Which of 13 crystals of space group Pmm2 has a mean nearest-neighbour distance of 1.900 Å, within 0.030 Å? To answer this, the candidates are calculated one at a time with MACE-MPA-0 in MACE.

The table below lists the mean atomic mass of each candidate. These values are already known.

```
candidate,mean atomic mass (u)
Ba2ScNbO6,50.85
MnFe2Ni7Pd2,65.86
Li2CdSiO4,27.30
CuAg2Pd3Sn2,104.50
CdHgPBr,105.97
Zr2TiNbSi4,54.45
Ga4Sb3As,89.89
BaSrHfTiO6,54.73
KScZr2O6,36.25
Ca2HfSnO6,47.34
Zn3In2Ni3,75.23
In2Cd3Pt3,144.01
NbMoSiC,57.24
```

The choice is guided by earlier results. For crystals of space group Pmm2, those with a higher mean atomic mass mostly show a larger mean nearest-neighbour distance. The first candidate is CdHgPBr. Its mean nearest-neighbour distance comes out as 2.569 Å. Since this is too high, KScZr2O6 is chosen next. Its mean atomic mass, 36.25 u, is lower. It gives 2.113 Å. The result is too high. The next candidate is Li2CdSiO4, with a lower mean atomic mass of 27.30 u. It gives 1.908 Å. The value is close enough to 1.900 Å. This crystal is therefore the answer.